**Setting biaxial strain in the (001) plane to reach a given density in Lu4NbAlO10 (Cc)**

Task: find the biaxial strain in the (001) plane at which the density of Lu4NbAlO10 (Cc) reaches 6.6 g/cm³, within 0.1 g/cm³. Calculations with PBE in the unnamed code. Runs are available only at 0, +1.5, +3 and +4.5 %.

Run 1, at 0 %: 7.0 g/cm³. +3 % was chosen next because stretching a crystal usually lowers its density and the value so far is too high. It gives 6.8 g/cm³.

The last step helped but did not reach the target, so +4.5 % is next. It gives 6.6 g/cm³. The result is close enough to 6.6 g/cm³. Search ends.

The runs so far are listed below in chronological order.

| strain (%) | density (g/cm³) |
|---|---|
| 0 | 7.0 |
| 3 | 6.8 |
| 4.5 | 6.6 |